Selecting one of the crystals that contain titanium by its density of states near the Fermi level

Which of 15 crystals that contain titanium has a density of states near the Fermi level of 0.220 states/eV per atom, within 0.030 states/eV per atom? The density of states near the Fermi level is calculated for one candidate at a time with r2SCAN in VASP. For each candidate, the table lists the volume per atom obtained in earlier calculations.

```
candidate	structure	volume per atom (Å³)
La2TiVO6	Fm-3m	12.13
Hf2Ti3C2N3	R3m	10.69
TiC	P6_3/mmc	12.10
Ti2CuW3	C2	15.46
Ti3Nb2C2N3	Imm2	10.28
TiPd	Pmma	15.48
TiRe7	P2/m	14.84
Hf2Ti2NbC5	Imm2	11.31
Ti2TaSi6	C222	14.13
TiTaW2	Pmmm	16.45
TiAl3	Cmmm	15.94
HfTi2CN2	P3m1	10.48
Ti3CdC	Pm-3m	15.11
LaTiTeO2	P4/mmm	18.70
TiTaAl3Co3	Pmm2	13.39
```

For crystals that contain titanium, earlier results suggest that the volume per atom and the density of states near the Fermi level mostly rise together. Candidates with a larger volume per atom are therefore expected to have a higher density of states near the Fermi level.

Candidate 1 is TiC, giving 0.107 states/eV per atom. The value is too low. We move to a larger volume per atom and take TiTaAl3Co3 (13.39 Å³), which gives 0.834 states/eV per atom. A straight line through the last two results puts the target at a volume per atom of about 12.30 Å³. Of the remaining candidates, La2TiVO6 comes nearest (12.13 Å³), and it gives 0.225 states/eV per atom. That is within the tolerance, so this is the crystal the search was meant to find.